I want to find which of 11 films with (100) faces has an electron affinity of 3.4 eV, within 0.1 eV. I calculate the electron affinity for one candidate at a time with PBEsol in Quantum ESPRESSO. From earlier calculations I already have the band gap of each candidate:

\begin{tabular}{lrrr}
\hline
candidate & crystal structure & film & band gap (eV) \\
\hline
Al5As4P(100) & I-4 & 13.4 Å & 0.3 \\
CaLi2SiO4(100) & I-42m & 10.1 Å & 3.9 \\
Ga2AsP(100) & Pmn2\_1 & 7.9 Å & 1.0 \\
GeSnO4(100) & P-42\_1m & 6.9 Å & 1.8 \\
ZnCdO2(100) & Pmn2\_1 & 6.8 Å & 0.9 \\
In3As2N(100) & Imm2 & 8.0 Å & 0.8 \\
GaB2N3(100) & Imm2 & 4.1 Å & 1.0 \\
Li2GeO3(100) & Cmc2\_1 & 14.4 Å & 3.7 \\
Sc2GeTe2Se2(100) & Imm2 & 5.6 Å & 0.5 \\
Al3InO6(100) & – & 12 Å, In at the surface & 3.1 \\
Mg5ZnO6(100) & C2/m & 12.7 Å & 3.2 \\
\hline
\end{tabular}

For films with (100) faces, earlier results suggest that when the band gap is larger, the electron affinity is mostly smaller. That guides my next pick. I started with CaLi2SiO4(100) and got 3.0 eV. The result is below the target, so I picked Mg5ZnO6(100), with a smaller band gap of 3.2 eV. Result: 1.9 eV. I expected Mg5ZnO6(100) to come closer, but it moved away. The band gap does not tell the whole story. To bring the value up I chose GeSnO4(100), whose band gap of 1.8 eV is smaller. Its result is 6.2 eV. By a straight line through the last two points, the target lies at a band gap of about 2.7 eV. Of the candidates left, Al3InO6(100) is closest with 3.1 eV. It gives 3.5 eV. Good enough: this crystal meets the target, and it took four runs.